# Solution: the biaxial strain in the (0001) plane needed for a given density of ZrTi4N5 (R-3m)

Problem: find the biaxial strain in the (0001) plane for which the density of ZrTi4N5 (R-3m) is 6.05 g/cm³, within 0.01 g/cm³. Method: calculations with LDA, carried out in Quantum ESPRESSO. Runs are possible at -0.8, 0, +0.8 and +1.6 % and at no other setting.

The first run, at 0 %, gives 6.11 g/cm³. It is known that stretching a crystal usually lowers its density. Since the value so far is too high, this points the search toward +0.8 %, and that setting gives 6.05 g/cm³. Since this value lies within the tolerance, no further run is needed.